Which strain along [1-100] under uniaxial stress gives BiSbS3 (R3m) a uniaxial stress of 1.141 GPa, within 0.200 GPa? This is found by calculation, with PBE+D3(BJ) in GPAW. The available settings are -3, -1.5, +1.5 and +3 %, and no others.

A first run is made at -3 %. It gives -2.196 GPa. -1.5 % is tried next because the value so far is too low and more stretching needs more tensile stress. The result is -1.111 GPa. Drawing a straight line through the last two results puts the target near +1.6 %. At +1.5 %, the nearest available, the value is 1.109 GPa. That is within the tolerance, so the search ends here.